## Screening crystals of space group P-4m2 for a target density

Using PBE in VASP 6.6.1, candidates from 13 crystals of space group P-4m2 are calculated one after another to find a density of 4.1 g/cm³, within 0.3 g/cm³.

The following table gives the mean atomic mass of each candidate, which is already known.

```json
[
  {"candidate": "Ca2AlO", "mean atomic mass (u)": 30.78},
  {"candidate": "Hf2WS2", "mean atomic mass (u)": 120.99},
  {"candidate": "Al2BiN", "mean atomic mass (u)": 69.24},
  {"candidate": "Ga4AsP3", "mean atomic mass (u)": 55.84},
  {"candidate": "CdSb2C", "mean atomic mass (u)": 91.99},
  {"candidate": "Ti4Bi2Te", "mean atomic mass (u)": 105.29},
  {"candidate": "BC7", "mean atomic mass (u)": 11.86},
  {"candidate": "Ga3InN4", "mean atomic mass (u)": 47.50},
  {"candidate": "Ga2CdO3", "mean atomic mass (u)": 49.98},
  {"candidate": "Ga2SiS", "mean atomic mass (u)": 49.90},
  {"candidate": "Ga5InP6", "mean atomic mass (u)": 54.11},
  {"candidate": "BaTa3O2", "mean atomic mass (u)": 118.70},
  {"candidate": "Be2H3Br", "mean atomic mass (u)": 16.83}
]
```

For crystals of space group P-4m2, earlier results point to a link: a higher mean atomic mass usually comes with a higher density. The search uses this as a guide. A first calculation, for Ca2AlO, yields a density of 2.0 g/cm³. Too low. Next comes Ga4AsP3, whose mean atomic mass is higher, at 55.84 u, and its result is 4.3 g/cm³. That value lies close enough to 4.1 g/cm³, and this crystal ends the search after two runs.